**HgTe (zinc blende): setting Poisson's ratio by pressure**

This search looks for the pressure at which the Poisson's ratio of HgTe (zinc blende) comes to 0.4423, to within 0.0050. PBEsol calculations, run in VASP. The grid of settings is fixed at 0, 2, 4, 6 and 8 GPa, so every run has to use one of these.

Run 1: 0 GPa, result 0.3471.

Run one sat at the edge of the available settings and came out too low. With one side left to search, 2 GPa is next. Result: 0.3810.

The last two runs put the target at about 5.6 GPa on a straight line. The closest setting, 6 GPa, gives 0.4268.

Drawing a line through the last two results gives about 7.4 GPa. At 8 GPa the result is 0.4435.

That meets the target of 0.4423 within tolerance. Search closed after four runs.